A search over the share of Se replaced by S for a target mean nearest-neighbour distance of GaIn3Se4 (single layer)

I ask at which share of Se replaced by S the mean nearest-neighbour distance of GaIn3Se4 (single layer) reaches 2.4480 Å, within 0.0060 Å, and answer this with PBEsol calculations in GPAW. Calculations were feasible at 0, 25, 62.5, 75 and 100 % and at no other setting.

My first run, at 75 %, gives 2.4638 Å. This is too high, and a single run does not show which direction to take, so I run a second calculation at 25 %. It gives 2.5127 Å.

The last two runs, joined by a straight line, put the target at roughly 91 %. At 100 %, the nearest available setting, I find 2.4467 Å. This matches the target of 2.4480 Å within the tolerance, so I stopped the search after three runs.